### Finding a crystal with a given transverse speed of sound among crystals of 5 elements

Here it is shown how one of 10 crystals of 5 elements can be found with a transverse speed of sound within 0.090 km/s of 4.059 km/s. Each calculation is made with PET-OMat-S in UPET and covers a single candidate. From earlier calculations, the volume per atom is already available for every candidate. These values are shown below.

| candidate | volume per atom (Å³) |
|---|---|
| Y2Al4GaInN8 (C2/m) | 10.763 |
| Mn2Fe2Co10NiPd (I4/mmm) | 11.352 |
| Nb3Ni3Si2GeSn (Pm) | 15.864 |
| ZnCuAgSiTe4 (I-4) | 28.995 |
| Ta2Nb3WC3N3 (P31m) | 10.905 |
| Mg3ZnBe2Cd2S8 (P2) | 20.936 |
| MnAl5Co2CuPt (Pm) | 12.832 |
| Al5GaSb3As2P (Pm) | 26.237 |
| Ge2SnPbAs2P2 (Cm) | 22.556 |
| Hf2Sn2TeSe4S3 (P1) | 34.441 |

From earlier results it is known that, for crystals of 5 elements, the transverse speed of sound is mostly lower when the volume per atom is larger. This rule, which is limited to crystals of 5 elements, is followed here.

To begin with, the transverse speed of sound of Nb3Ni3Si2GeSn is calculated. It is 2.689 km/s.

A smaller volume per atom should bring the value up, so Y2Al4GaInN8 is chosen, with 10.763 Å³. Its result is 4.401 km/s.

The next candidate is chosen with a straight line through the last two results, which meets the target at a volume per atom of about 11.782 Å³. This is closest to Mn2Fe2Co10NiPd (11.352 Å³), which gives 2.962 km/s.

The result lies below the target. For this reason Ta2Nb3WC3N3 is taken next, as its volume per atom is smaller (10.905 Å³). A value of 3.689 km/s is obtained.

The search ends without a match. From the results obtained so far and the rule used to guide the search, the wanted crystal is expected to have a volume per atom between 10.763 Å³ and 10.905 Å³, but none of the untried candidates falls in that range. The closest result, 4.401 km/s, was obtained for Y2Al4GaInN8.